We search 9 films with (10-10) faces for an ionisation energy of 5.33 eV within 0.20 eV, running HSE06 in VASP for one candidate after another. Structure relaxation was done earlier, with PBE. The table lists the band gap of each candidate, taken from earlier calculations.

| candidate | crystal structure | film | band gap (eV) |
|---|---|---|---|
| Li3Bi(10-10) | P6_3/mmc | 8.3 Å | 0.379 |
| Rb2SnF6(10-10) | P-3m1 | 10.7 Å | 7.571 |
| CdZnS2(10-10) | P6_3mc | 6.9 Å | 2.511 |
| Cd2TeSe(10-10) | – | 8 Å, Te at the surface | 1.760 |
| ScAl2N3(10-10) | P-3m1 | 9.1 Å | 2.216 |
| LaCl3(10-10) | P6_3/m | 13.2 Å | 5.739 |
| B6As2PN3(10-10) | P31m | 13.4 Å | 0.973 |
| Al6As5P(10-10) | P31m | 18.1 Å | 2.200 |
| GaSb(10-10) | wurtzite | 15.2 Å | 1.039 |

Among films with (10-10) faces, a larger band gap has mostly gone with a higher ionisation energy in earlier results. The search uses this to pick candidates. The search begins with Al6As5P(10-10), whose ionisation energy is 5.81 eV. Since the value is too high, we choose GaSb(10-10), whose band gap is smaller at 1.039 eV. The result is 4.82 eV. Joining the last two results by a straight line gives a band gap of about 1.637 eV. Cd2TeSe(10-10), with 1.760 eV, is nearest among those left and yields 5.59 eV. No untried candidate has a band gap between 1.039 eV and 1.760 eV, which is where the results and the search rule place the wanted crystal. The search therefore stops after three runs. Of all results, the one for Cd2TeSe(10-10) came closest, at 5.59 eV.